**Strain along [100] under uniaxial stress as a means of setting the uniaxial stress of Zr2HfGeO8 (P1)**

At which strain along [100] under uniaxial stress does the uniaxial stress of Zr2HfGeO8 (P1) attain 3.0 GPa, within a tolerance of 0.3 GPa? This question is addressed by PBE calculations in Quantum ESPRESSO. In the present work, only the settings -1.5, -0.75, +0.75 and +1.5 % were accessible to calculation.

The first run, at +0.75 %, gives 1.5 GPa. The current value is too low. As more stretching needs more tensile stress, the appropriate next setting is +1.5 %, for which the calculation returned 3.0 GPa. This value lies within the tolerance, and the search therefore ends after two runs.